So, for HfMo2N3 (P-6m2): which biaxial strain in the (10-10) plane brings its density to 10.265 g/cm³, to within 0.030 g/cm³? We'll work it out with PET-OMat-S, using UPET 0.3.1. We can only run it at -1.5, 0, +1.5 and +3 %, so those are the settings to pick from.

We start at 0 % and get 10.657 g/cm³. The value so far is too high, and we know that stretching a crystal usually lowers its density. That points us to +1.5 %, which gives 10.476 g/cm³.

The linear estimate from the last two runs puts the target at about +3.2 %. At +3 %, the nearest option, we get 10.281 g/cm³. So we're within the tolerance, and that ends the search.